For AlBAs2 (R3m), the question is which strain along [1-100] under uniaxial stress yields a density of 4.099 g/cm³, within 0.005 g/cm³. The answer is sought through PBE calculations performed with VASP 6.6.1. Only the settings 0, +1.2, +2.4 and +3.6 % are accessible to the calculations.

The search begins at 0 %, which gives 4.165 g/cm³.

At this stage the result is too high. It is known that stretching a crystal usually lowers its density. The search therefore moves to +2.4 %, where the value is 4.101 g/cm³. This lies within the tolerance, and the search ends here.